The aim is to find the biaxial strain in the (11-20) plane that brings the volume per atom of MnBi (NiAs type) to 19.83 Å³, within 0.03 Å³. We answer this with LDA in GPAW. The available settings are limited to -2.25, -1.5, -0.75 and 0 %.

At -1.5 %, the first calculation yields 20.00 Å³. We know that stretching a crystal usually gives it more volume. As the present value is too high, the search continues with -2.25 % and obtains 19.81 Å³. This lies within the tolerance of the target, and the search ends here.